Calculations with LDA (VWN) in FLEUR are run on 9 crystals that contain strontium in turn. The aim is an effective hole mass of 0.32 mₑ. The tolerance is 0.04 mₑ. Structure relaxation was done in a separate step with PBEsol.

For each candidate, the band gap is already known from earlier calculations. The table shows these values.

| candidate | structure | band gap (eV) |
|---|---|---|
| SrTe | rock salt | 1.6 |
| SrO | rock salt | 3.2 |
| Sr3PbS4 | Pm-3m | 1.3 |
| SrS | rock salt | 2.2 |
| SrF2 | fluorite | 6.6 |
| SrZrO3 | R3m | 3.4 |
| SrIF | P4/nmm | 4.1 |
| SrClF | P4/nmm | 5.6 |
| SrLi4Se2I2 | P4/mmm | 1.9 |

Earlier results cover crystals that contain strontium. They show that a larger band gap mostly comes with a larger effective hole mass. The workflow uses this to pick candidates. The first candidate is SrLi4Se2I2. Its effective hole mass comes out as 0.65 mₑ. This result is too high. The next candidate therefore has a smaller band gap. It is Sr3PbS4, with a band gap of 1.3 eV. Its result is 0.15 mₑ. Fitting a straight line to the last two results gives a band gap of about 1.5 eV. Of the candidates left, SrTe is closest, with 1.6 eV. It yields 0.32 mₑ. Its result matches the target of 0.32 mₑ within the tolerance. This crystal is the one sought.